Worked exercise: using PBEsol in GPAW, determine the shear strain between [110] and [001] for which the band gap of GaAs (zinc blende) equals 0.361 eV to within 0.006 eV. Runs are available at 0, +0.75, +1.5 and +2.25 % only, so the answer must be sought among these settings.

We begin at +1.5 % and obtain 0.319 eV. This is too low, and a single run cannot tell us which way to go, so a second run is made at +2.25 %. It gives 0.290 eV. From a linear estimate, about +0.41 % should hit the target. The closest available setting is +0.75 %, and its result is 0.349 eV. We moved in the right direction but fell short, and the next run is therefore at 0 %. It yields 0.378 eV. Between 0 % and +0.75 % there are no further settings, and although their results straddle 0.361 eV, neither is close enough. We report +0.75 % as the closest, at 0.349 eV. Drawing a straight line between the two results, the target would be met at about +0.44 %.